# Candidates for a target minimum direct gap among crystals of two elements

The task is to find which of 12 crystals of two elements has a minimum direct gap of 7.587 eV, within 0.200 eV. Single-candidate runs with PBE0 in VASP 6.6.1 are used. Structures: relaxed with PBEsol prior to the calculations reported here.

The following table gives the mean atomic mass, known beforehand, for every candidate.

```
candidate    structure  mean atomic mass (u)
ZnS        zinc blende                 48.72
SiO2            P3_221                 20.03
Sn3N4           P6_3/m                 58.88
HfO2            rutile                 70.16
BaS          rock salt                 84.70
PbTe          P6_3/mmc                167.40
Mg3Sb2           P-3m1                 63.29
Na3Bi         P6_3/mmc                 69.49
La2O3            P-3m1                 65.16
SiGe5             P3m1                 65.21
Si11Ge3            R3m                 37.63
TiO2              Pbcn                 26.62
```

Trend for crystals of two elements from earlier results: higher mean atomic mass, mostly smaller minimum direct gap. The search follows this trend.

First, Na3Bi is calculated, giving 0.853 eV. Below target, so the next choice is TiO2, with a lower mean atomic mass of 26.62 u. It yields 4.914 eV. The value is below the target. The next candidate, SiO2, has a lower mean atomic mass (20.03 u) and gives 8.751 eV. The closest result was that of SiO2, 8.751 eV. By the computed values and the search rule, the wanted mean atomic mass lies between 20.03 u and 26.62 u. The list of untried candidates contains none in this range, and the search ends here without a match.